We looked for the biaxial strain in the (001) plane that brings the volume per atom of BPO4 (I-4) to 10.77 Å³, with a tolerance of 0.02 Å³, using PBEsol in Quantum ESPRESSO. The runs were limited to 0, +0.75, +1.5 and +2.25 %, so no other settings were available to us.

We started at 0 % and got 10.65 Å³.

Since stretching a crystal usually gives it more volume and our value was too low, it made sense to try +1.5 % next. That run gave 10.89 Å³.

A straight line through the last two runs reaches the target at about +0.75 %. The nearest setting we can use is +0.75 %, and it gives 10.77 Å³.

We stopped here, since this result is within the tolerance. In total the search took three runs.